Calculations with SevenNet-0 in SevenNet 0.13.0 are used to find at which pressure the mean nearest-neighbour distance of Mg3ZnO4 (Pm-3m) comes to 2.0998 Å, within 0.0040 Å. The available settings are 0, 5, 10, 15 and 20 GPa. No other settings can be run.

We start at 0 GPa. The result is 2.1391 Å.

The value so far is too high. Since pressure usually brings the atoms closer together, the next setting is 10 GPa. It gives 2.0972 Å.

This is within the tolerance, so the search ends.

For exactly 2.0998 Å, interpolation between runs gives a setting of about 9.38 GPa.